Calculations with r2SCAN in GPAW were used to find the share of I replaced by Br at which CsSnI3 (cubic perovskite) attains a formation energy of -1.470 eV/atom, within 0.010 eV/atom. No settings other than 0, 33.3, 66.7 and 100 % can be used in the calculations.

A first run was made at 66.7 % and gave -1.371 eV/atom. As the value was too high and the direction of change was not yet known, a second run was made at 100 %. It gave -1.466 eV/atom. The target of -1.470 eV/atom was thus met within the tolerance, and no further runs were made.